This brief records a search for the pressure that brings the mean nearest-neighbour distance of Zr2HfPb3Se9 (P3m1) to 2.631 Å, to within 0.002 Å, using PBEsol as implemented in GPAW. Results can be obtained at 0, 1, 2 and 4 GPa. Intermediate or additional settings are not available.

Starting at 0 GPa, the value obtained is 2.661 Å. At this stage the result is too high. It is known that pressure usually brings the atoms closer together. The search therefore moves to 1 GPa, where the value is 2.652 Å.

A linear estimate from the last two results places the target near 3.3 GPa. At 4 GPa, the closest setting available, the value is 2.630 Å. This meets the target within the tolerance. The search concludes after three runs.